Searching crystals of space group P4/nmm for a target formation energy

Target: a formation energy of −0.29 eV/atom, within 0.04 eV/atom. Candidates: 9 crystals of space group P4/nmm. Method: PW91 in VASP, one candidate per run. The mean nearest-neighbour distance of every candidate is known from earlier calculations:

\begin{tabular}{lr}
\hline
candidate & mean nearest-neighbour distance (Å) \\
\hline
WO3 & 1.845 \\
ScHgC2 & 1.842 \\
ScAgC2 & 1.809 \\
KAlGe & 2.887 \\
NaAlGe & 2.805 \\
LaAlGe & 2.875 \\
LaPdBiSb & 3.018 \\
LaAgBiSb & 3.091 \\
LiAlGe & 2.635 \\
\hline
\end{tabular}

Earlier results for crystals of space group P4/nmm show that a larger mean nearest-neighbour distance mostly goes with a lower formation energy. This guides the choice.

Candidate one is LaAlGe, at −0.51 eV/atom. Below the target. Next is LiAlGe, whose mean nearest-neighbour distance is smaller at 2.635 Å, giving −0.26 eV/atom. That matches the target of −0.29 eV/atom, so this is the crystal sought. The search ends after two runs.